This section shows how the pressure needed for a lattice parameter a of 3.5562 Å in HfO2 (P4_2/nmc) can be found by calculation. We accept a deviation of 0.0020 Å and use r2SCAN in VASP. The calculations can be carried out only at the following settings: 0, 2.5, 5 and 7.5 GPa.

The first run, at 0 GPa, gives 3.5611 Å.
Our result is too high, and we use what is known to decide the next step. As pressure usually shortens the lattice parameters, the appropriate setting is 5 GPa. With it we obtain 3.5398 Å.
The runs at 0 GPa and 5 GPa lie on either side of the target. We therefore choose 2.5 GPa, which lies between them, and obtain 3.5501 Å.
At this stage we have tried the neighbouring settings 0 GPa and 2.5 GPa. The target of 3.5562 Å lies between their results, but neither falls within the tolerance, so the search stops here. The nearest result belongs to 0 GPa and equals 3.5611 Å. A linear estimate places the target at roughly 1.1 GPa.

For reference, every run from the preceding steps is collected in the following table, in the order of execution.

| pressure (GPa) | a (Å) |
|---|---|
| 0 | 3.5611 |
| 5 | 3.5398 |
| 2.5 | 3.5501 |